The mean nearest-neighbour distance of Si3Ge (P3m1) should come to 2.371 Å, within 0.004 Å. The question is which biaxial strain in the (0001) plane achieves this. Runs with LDA in VASP are used to find out. The search is limited to -3, -1.5, 0, +1.5 and +3 %. Runs cannot be made at any other setting.

A first calculation at +3 % gives 2.384 Å. The value so far is too high. It is known that stretching a crystal usually moves its atoms apart. The next setting is therefore 0 %. It gives 2.355 Å. The last two runs suggest, on a straight line, a setting of about +1.7 %. The nearest available one is +1.5 %. At +1.5 %, the value is 2.371 Å. The result meets the target of 2.371 Å within the tolerance. The search stops after three runs.